Among 8 crystals of three elements, the workflow searches for one with a volume per atom of 16.173 Å³ within 0.300 Å³. The volume per atom is obtained from MACE-MPA-0 calculations in MACE 0.3.16, one candidate at a time.

For all candidates, the mean atomic mass is available before the search begins. The values are as follows.

| candidate | mean atomic mass (u) |
|---|---|
| HfGeSe (P4/nmm) | 110 |
| Zn3WN4 (Pmc2_1) | 55 |
| HfSn3Se8 (Cmmm) | 97 |
| Ti4CuAg (P4/mmm) | 60 |
| TaCuS3 (Pnma) | 68 |
| Ba2CuO3 (Immm) | 64 |
| CoPt3Si8 (Cmmm) | 72 |
| AlNi6Sn2 (P-62m) | 69 |

Among crystals of three elements, a higher mean atomic mass has mostly gone with a larger volume per atom in earlier results. This trend guides the choice of candidates.

The first candidate is HfSn3Se8, with a calculated volume per atom of 26.802 Å³. Because the value is too high, the search turns to Zn3WN4, which has a lower mean atomic mass (55 u). The calculation gives 12.903 Å³. The last two results, joined by a straight line, meet the target at a mean atomic mass of about 65 u. Of the remaining crystals, Ba2CuO3 (64 u) is closest. It gives 17.520 Å³. From the last two points, a straight line predicts a mean atomic mass of roughly 61 u. The nearest remaining crystal is Ti4CuAg, with 60 u. It yields 16.288 Å³. With this result inside the tolerance, the crystal is identified, and the workflow stops after four runs.